To find a crystal among 13 crystals of space group P4/mmm with a mean nearest-neighbour distance of 2.166 Å (within 0.040 Å), candidates were calculated one after another at the rev-vdW-DF2 level using VASP.

The mean atomic mass of each candidate, which was already known, is listed in the following table.

| candidate | mean atomic mass (u) |
|---|---|
| ZrTaC2 | 74 |
| HfNbN2 | 75 |
| Ga2PN | 46 |
| CdSiF6 | 32 |
| Cd4SeS3 | 78 |
| K2CdCl2F2 | 43 |
| SrFeCO2 | 37 |
| K2CdBr2F2 | 55 |
| MgSiF6 | 21 |
| Ti2NiMo | 63 |
| Sc2GaAg | 67 |
| K2CdI2F2 | 69 |
| Hg3SnS4 | 106 |

Since earlier results for crystals of space group P4/mmm show that a higher mean atomic mass mostly goes with a larger mean nearest-neighbour distance, the candidates are chosen with this in mind.

The first candidate is Sc2GaAg, with a calculated mean nearest-neighbour distance of 2.924 Å. With the result above the target, we turned to MgSiF6, whose mean atomic mass of 21 u is lower, and found 1.752 Å. On a linear estimate from the two most recent results, the target corresponds to a mean atomic mass near 37 u. The closest remaining candidate is SrFeCO2, at 37 u. Its result is 2.069 Å. A linear estimate from the last two results places the target near a mean atomic mass of 42 u. The closest remaining candidate is K2CdCl2F2, with 43 u. It gives 2.543 Å. The search therefore concludes without finding a suitable crystal. According to the guiding rule and the values obtained so far, the mean atomic mass of the wanted crystal should lie between 37 u and 43 u, but every untried candidate lies outside this window. The nearest value, 2.069 Å, was found for SrFeCO2.